At which strain along [11-20] under uniaxial stress does the volume per atom of Si3Ge5 (P3m1) reach 21.490 Å³, within 0.020 Å³? PBEsol calculations in GPAW are used to find out. Runs are available only at -2.4, -1.6, -0.8 and 0 %.

The search starts at 0 %, where the value is 21.783 Å³. Because stretching a crystal usually gives it more volume, a value that is too high calls for a move toward -0.8 %. That run gives 21.678 Å³. From the last two runs, a straight line places the target at roughly -2.23 %, so the nearest available setting, -2.4 %, is run next and gives 21.479 Å³. The value falls inside the tolerance, and the search ends here.